**Tuning the volume per atom of BaSnO3 (cubic perovskite) by share of Ba replaced by Sr**

The share of Ba replaced by Sr is sought at which the volume per atom of BaSnO3 (cubic perovskite) comes to 14.31 Å³, to within 0.04 Å³. Runs use PBE with Quantum ESPRESSO. The entries for this crystal cover 0, 33.3, 66.7 and 100 % and no other settings.

Starting at 100 %, the run gives 13.80 Å³. Because the first run, at the end of the range, gave too low a value, all remaining candidates lie on one side. The next is 66.7 %, with a result of 14.04 Å³. The last two results, joined by a straight line, point to about 29 %. At 33.3 %, the nearest setting, the result is 14.28 Å³. This satisfies the tolerance. No more settings are tried.